The question is at which pressure the minimum direct gap of Si3SnC4 (P-43m) reaches 2.50 eV, within 0.01 eV. Calculations with G0W0@PBE in VASP 6.6.1 answer it. Before these calculations, all structures were relaxed with PBEsol. Only the settings 0, 4, 8 and 12 GPa are available for runs.

The search starts at 0 GPa. The result is 2.47 eV.

Step one took the extreme setting. The value came out too low. This leaves settings on a single side. 4 GPa is chosen next. The result is 2.50 eV. This matches the target of 2.50 eV closely enough. The search ends.